# Screening crystals that contain magnesium by effective electron mass

Question: which of 9 crystals that contain magnesium has an effective electron mass of 0.267 mₑ, within 0.010 mₑ? The effective electron mass is calculated with LDA in CP2K, one candidate at a time. Known minimum direct gaps of the candidates, from earlier calculations:

| candidate | structure | minimum direct gap (eV) |
|---|---|---|
| MgZn2O3 | C2/m | 1.76 |
| MgAg2GeSe4 | I-4 | 0.34 |
| MgCdO2 | P4/nmm | 1.52 |
| MgZn4CdS6 | R3m | 1.52 |
| MgAlGa3CdO8 | R3m | 2.58 |
| MgZn2Se3 | P3m1 | 1.35 |
| LaYMgO4 | I4mm | 2.73 |
| MgP2O6 | C2/m | 5.30 |
| Mg6ZnGeSe8 | C2/m | 1.30 |

Guide: among crystals that contain magnesium, earlier results link a larger minimum direct gap with a larger effective electron mass in most cases.

The search starts with MgZn2O3, which gives 0.245 mₑ. To raise the result, the next crystal has a larger minimum direct gap: MgAlGa3CdO8, 2.58 eV, giving 0.268 mₑ. With this result the target 0.267 mₑ is met, and this crystal is the answer.